Which of 9 crystals that contain oxygen has a maximum zone-centre phonon frequency without LO shift of 523.7 cm⁻¹, within 20.0 cm⁻¹? The maximum zone-centre phonon frequency without LO shift is calculated with PBE in VASP, one candidate at a time. Each candidate's mean atomic mass is already available. The table shows it:

| candidate | structure | mean atomic mass (u) |
|---|---|---|
| SiGeN2O | P2_1 | 28.9 |
| HfTiPb2O6 | Fm-3m | 73.7 |
| TiSiO4 | Pnc2 | 23.3 |
| Sr2HfTiO6 | P4/m | 49.8 |
| CuO | zinc blende | 39.8 |
| ScAlGa2O6 | Cm | 30.7 |
| NaSbO3 | cubic perovskite | 38.5 |
| Ba2Cl2O | Cmmm | 72.3 |
| NdO | rock salt | 80.1 |

Earlier results for crystals that contain oxygen show that a higher mean atomic mass mostly goes with a lower maximum zone-centre phonon frequency without LO shift. This guides the choice among these candidates.

We start with CuO, which gives 297.1 cm⁻¹. The value falls short. A lower mean atomic mass should help, so TiSiO4 (23.3 u) is next. It gives 828.2 cm⁻¹. By a linear estimate, the target corresponds to a mean atomic mass of about 32.8 u. Among those left, ScAlGa2O6 (30.7 u) is closest. The calculation gives 736.5 cm⁻¹. Above target. We move to a higher mean atomic mass and calculate NaSbO3, at 38.5 u. This gives 714.1 cm⁻¹. The search ends without a match. The results so far and the search rule place the wanted mean atomic mass between 38.5 u and 39.8 u. None of the untried candidates falls in that range. The closest result was 714.1 cm⁻¹, for NaSbO3.